# Adjustment of the volume per atom of Si3N4 (P6_3/m) by variation of share of Si replaced by Sn

Calculations with r2SCAN in the unnamed code were used to establish at which share of Si replaced by Sn the volume per atom of Si3N4 (P6_3/m) comes to 11.4 Å³, with a tolerance of 0.3 Å³. No settings other than 0, 16.7, 66.7, 83.3 and 100 % are accessible in the calculations.

An initial calculation at 0 % resulted in 10.4 Å³. The first run was made at the extreme end of the available settings, and its result was too low. Only settings on one side therefore remain, and 66.7 % was taken next. It gave 14.4 Å³. A straight line through the last two runs reaches the target at about 17 %. The nearest available setting, 16.7 %, gave 11.3 Å³. The target of 11.4 Å³ is thereby met within the tolerance, and the search was stopped.